**Crystals of space group R-3 screened by formation energy**

Target: a formation energy of -2.3527 eV/atom within 0.1000 eV/atom. Candidates: 10 crystals of space group R-3. Calculations: PBE, VASP 6.6.1, one at a time. For each candidate, the volume per atom is already available from earlier calculations:

\begin{tabular}{lr}
\hline
candidate & volume per atom (Å³) \\
\hline
AlGaS3 & 18.12 \\
TaCd2BiO6 & 14.21 \\
Al7Fe6Au13 & 16.00 \\
MgMnC2O6 & 10.08 \\
Ti2SnPbO6 & 15.92 \\
SnSb7 & 30.47 \\
CaSnO3 & 13.87 \\
MgHfO3 & 11.69 \\
LiMnF3 & 11.59 \\
Li3CuF6 & 10.57 \\
\hline
\end{tabular}

Among crystals of space group R-3, a larger volume per atom has mostly gone with a higher formation energy in earlier results. The choice of candidate follows this trend.

First candidate: TaCd2BiO6, with a formation energy of -1.7148 eV/atom.

Too high, so a crystal with a smaller volume per atom is next: Li3CuF6, with volume per atom 10.57 Å³. It gives -2.3488 eV/atom.

The target is -2.3527 eV/atom, and this crystal meets it. Total: two runs.